Which of 13 crystals that contain carbon had a mean nearest-neighbour distance of 2.2906 Å, within 0.0200 Å? To find out, we calculated the mean nearest-neighbour distance of one candidate at a time, using PET-OMat-S in UPET. For every candidate, the mean atomic mass was known in advance. It is given in the table below.

| candidate | mean atomic mass (u) |
|---|---|
| MgGa2C2 (P-6m2) | 37.55 |
| TiC (zinc blende) | 29.94 |
| TaNb3C4 (C2/m) | 63.46 |
| Ge5C (Imm2) | 62.53 |
| Zr2MoC (P6_3/mmc) | 72.60 |
| Nb2PbC (P6_3/mmc) | 101.26 |
| Hf2MoCN2 (Imm2) | 82.16 |
| NbBC2 (P3m1) | 31.93 |
| TiWC (P3m1) | 81.24 |
| TiNb3CN3 (P4/mmm) | 47.58 |
| ZrNb5CN5 (P3m1) | 53.15 |
| TaNb3C4 (Cmmm) | 63.46 |
| K2CO3 (C2/c) | 23.03 |

We used a trend seen in earlier results for crystals that contain carbon: those with a higher mean atomic mass mostly had a larger mean nearest-neighbour distance. This guided which candidate we picked.

As the first candidate we took TiWC. The result was 2.1175 Å. We were below the target. Following the rule of thumb, we tried Nb2PbC, whose mean atomic mass of 101.26 u is higher. The result was 2.4321 Å. We were above the target. Following the rule of thumb, we tried Hf2MoCN2, whose mean atomic mass of 82.16 u is lower. The result was 2.2022 Å. The results and the rule behind the search told us that the wanted crystal should have a mean atomic mass between 82.16 u and 101.26 u. Since no candidate we had not yet tried lay in that range, we stopped there. Of the crystals we computed, Hf2MoCN2 came closest, with a value of 2.2022 Å.